At which strain along [0001] under uniaxial stress does the band gap of Sc2AlGa3N6 (P3m1) come to 1.32 eV, within 0.01 eV? Calculations with PBEsol in VASP are used to answer this. Runs are possible at -2, -1, 0, +1 and +2 % only, so the answer has to be one of these settings.

A first run is made at −1 % and gives 1.34 eV.
Since the value is above the target and a single run gives no direction, a second run follows at 0 %, giving 1.32 eV.
Here the target of 1.32 eV is met within the tolerance, after two runs in total.